The aim here is a bulk modulus of 35.96 GPa for In (I4/mmm), accurate to 2.00 GPa, and the setting to vary is the share of In replaced by Al. All runs use PBE in Quantum ESPRESSO. It is worth stating the constraint explicitly: the only settings available for runs are 0, 25, 50 and 100 %.

Starting at 25 %, we find 40.14 GPa.

We are too high, but one run does not show which direction lowers the value. A second run at 0 % gives 35.48 GPa.

This is within the tolerance, and the search is complete after two runs.